Using LDA in SIESTA 5.4.2, we look for the thickness of a film with (010) faces at which the minimum direct gap of ScAlN2 (Pna2_1) comes to 2.711 eV, with a tolerance of 0.003 eV. Before these calculations, we relax the crystal structures with r2SCAN. Only the settings 3.4, 6.8, 10.3 and 13.7 Å are open to us for calculations.

We start at 6.8 Å and obtain 2.677 eV.

We are below the target but cannot yet tell which way to go, so we run at 13.7 Å as well. This gives 2.712 eV.

We reach the target at 13.7 Å, with a result of 2.712 eV, after two runs.